We look for the pressure at which Mg2Zn5O7 (R3m) has a mean nearest-neighbour distance of 1.914 Å, within 0.003 Å. The runs use PET-OMAD-S+D3(BJ) in UPET 0.3.1. The search is limited to 0, 4, 8, 12 and 16 GPa. Runs at other settings are not possible.

The first run, at 0 GPa, gives 1.959 Å.

The value so far is too high. Since pressure usually brings the atoms closer together, the next setting is 8 GPa. It gives 1.927 Å.

A linear estimate from the last two runs points to about 11.3 GPa. We run the nearest setting, 12 GPa, and get 1.913 Å.

The value is close enough. The search ends after three runs.